The aim is to identify the biaxial strain in the (110) plane for which the band gap of GaN (zinc blende) equals 1.51 eV to within 0.02 eV. This is addressed by calculations with the unnamed plane-wave code at the PBEsol level. The settings accessible to the calculations are restricted to -1.2, 0, +1.2 and +2.4 %.

The first calculation, at 0 %, gives 1.70 eV. With the value too high and the direction of change not yet known, a second setting, −1.2 %, is tried. This gives 1.75 eV. Since the previous step was in the wrong direction, a run on the other side is made at +1.2 %, yielding 1.51 eV. This is within the tolerance of the target, 1.51 eV, and the search was ended after three runs.